### Finding a crystal with a set band gap among crystals that contain magnesium

For 9 crystals that contain magnesium, DD-PBE0 calculations in VASP 6.6.1 determine the band gap one crystal at a time until one matches 5.61 eV within 0.09 eV. The calculations start from structures already relaxed with r2SCAN. Below, we list the mean atomic mass that is already known for each candidate.

| candidate | mean atomic mass (u) |
|---|---|
| MgSe (zinc blende) | 51.6 |
| NaMg2AlTe4 (I-42m) | 76.1 |
| Mg2GeSnS6 (R3) | 43.2 |
| MgZnCd2Te4 (Amm2) | 103.1 |
| Mg2TiSnO6 (R3) | 31.1 |
| Mg2AlAgTe4 (I-42m) | 86.7 |
| MgGeN2 (I-42d) | 31.2 |
| MgBeSe2 (P-4m2) | 47.8 |
| Mg2AlAuTe4 (I-42m) | 97.9 |

Earlier results for crystals that contain magnesium show that those with a higher mean atomic mass mostly have a smaller band gap. This guides the choice among the candidates.

The first candidate is MgBeSe2, with a band gap of 3.96 eV.

The result falls short of the target. We pick Mg2TiSnO6, with a lower mean atomic mass of 31.1 u, and obtain 5.62 eV.

This crystal meets the target, and the search ends.